The minimum direct gap of crystals that contain zinc: a targeted search

Among 12 crystals that contain zinc, a crystal is sought whose minimum direct gap equals 1.51 eV to within 0.07 eV. Candidates are calculated one after the other with PBEsol+U in the unnamed plane-wave code. The table below gives, for each candidate, the volume per atom from earlier calculations.

\begin{tabular}{lr}
\hline
candidate & volume per atom (Å³) \\
\hline
ZnAlInO4 (R3m) & 11.2 \\
ZnCdTe2 (R3m) & 31.0 \\
Zn2TeSe (P3m1) & 25.3 \\
ZnTe (zinc blende) & 28.1 \\
CdZnS2 (R3m) & 22.0 \\
Mg3Zn2CdSe6 (P31m) & 25.2 \\
MgZnSe2 (P3m1) & 24.3 \\
Mg3Zn2CdTe6 (P31m) & 31.6 \\
BaZnSO (Cmcm) & 18.9 \\
Mg3Zn2CdO6 (P31m) & 12.5 \\
MgZnO2 (R-3m) & 9.5 \\
ZnCdSe2 (R3m) & 25.2 \\
\hline
\end{tabular}

Earlier results for crystals that contain zinc show that those with a larger volume per atom mostly have a smaller minimum direct gap. This guides the choice of candidates.

The first candidate is ZnCdTe2, whose minimum direct gap comes out as 0.74 eV. As the value falls short of the target, the next candidate is chosen with a smaller volume per atom. This is MgZnSe2 (24.3 Å³), which yields 1.65 eV. A straight line through the last two results puts the target at a volume per atom of about 25.3 Å³. Zn2TeSe comes nearest among those left, at 25.3 Å³. It gives 0.55 eV. With the value too low, Mg3Zn2CdSe6 is chosen next for its smaller volume per atom of 25.2 Å³. Its result is 1.55 eV. The result matches the target of 1.51 eV, so this is the crystal that was looked for.